Matching a set band gap for Ga2O3 (R-3c) by varying the biaxial strain in the (0001) plane

To find the biaxial strain in the (0001) plane giving Ga2O3 (R-3c) a band gap of 5.2 eV (tolerance 0.1 eV), a series of GLLB-SC calculations was carried out in GPAW 26.7.0. The crystal structures were relaxed beforehand with PBEsol. The settings open to calculation are limited to -2, -1, 0, +1 and +2 %.

The first run, at 0 %, gives 4.9 eV.

As the result is too low and the direction is not yet known, a further run is made at -1 %. This gives 5.0 eV.

A straight line through the last two runs reaches the target at about -3.0 %. The nearest available setting is -2 %, which gives 5.2 eV.

This lies within the tolerance, so the search ends here.